**Adjusting the volume per atom of Li2TaNbO6 (R-3) by varying the strain along [0001] under uniaxial stress**

At which strain along [0001] under uniaxial stress does the volume per atom of Li2TaNbO6 (R-3) reach 10.317 Å³, within 0.004 Å³? This is answered by calculations with LDA in VASP 6.6.1. We can perform runs at 0, +0.8, +1.6 and +2.4 %, but at no other settings.

A first calculation at 0 % returns 10.287 Å³. The present result is too low, and stretching a crystal usually gives it more volume. This points to +1.6 % as the next setting. There the value comes out at 10.344 Å³. The last two runs, joined by a straight line, point to roughly +0.84 %. The closest setting that can be used is +0.8 %, and it yields 10.316 Å³. That is within the tolerance, and no further run is needed.